We searched among 13 crystals that contain hafnium for one with an effective hole mass of 1.086 mₑ, within 0.100 mₑ, calculating the effective hole mass with LDA in FLEUR for one candidate at a time. Prior to these calculations, the crystal structures were relaxed with PBEsol.

Values of the band gap for all candidates are available from earlier calculations and are listed below.

\begin{tabular}{lrr}
\hline
candidate & structure & band gap (eV) \\
\hline
Hf3N4 & Fd-3m & 0.705 \\
HfTiO4 & I4\_1md & 2.331 \\
HfTiSn2O8 & I-42m & 2.301 \\
HfNiSi & half-Heusler & 0.741 \\
HfTiPb2O6 & P4/mmm & 1.616 \\
HfZn2GeO6 & R3 & 3.043 \\
HfPtSi & half-Heusler & 1.338 \\
La2HfPbO6 & R-3 & 2.308 \\
Hf2SN2 & P6\_3/mmc & 0.762 \\
Zr2HfO6 & P-3m1 & 3.328 \\
HfSiC2 & P6\_3mc & 0.979 \\
HfO2 & fluorite & 3.624 \\
HfO2 & I4\_1/amd & 4.283 \\
\hline
\end{tabular}

Earlier results for crystals that contain hafnium link a larger band gap to a larger effective hole mass in most cases, and this tendency served as a guide in choosing among them.

For the first candidate, HfO2 (fluorite), we obtain an effective hole mass of 0.712 mₑ. The value falls short of the target, and we therefore selected HfO2 (I4_1/amd), whose band gap of 4.283 eV is larger. Its calculation gives 1.052 mₑ. With agreement within the tolerance, this crystal is the one sought, found after two runs.